### Finding the pressure at which Ba2PbO4 (I4/mmm) reaches a target mean nearest-neighbour distance

At what pressure is the mean nearest-neighbour distance of Ba2PbO4 (I4/mmm) equal to 2.24 Å, within 0.01 Å? We answer with PET-OMat-S runs in UPET. Runs are possible only at 0, 5, 10, 15 and 20 GPa.

Start at 0 GPa: the result is 2.30 Å.
With the value too high and given that pressure usually brings the atoms closer together, the search moves to 10 GPa. Result: 2.24 Å.
The result meets the target 2.24 Å within the tolerance, so no further run is needed.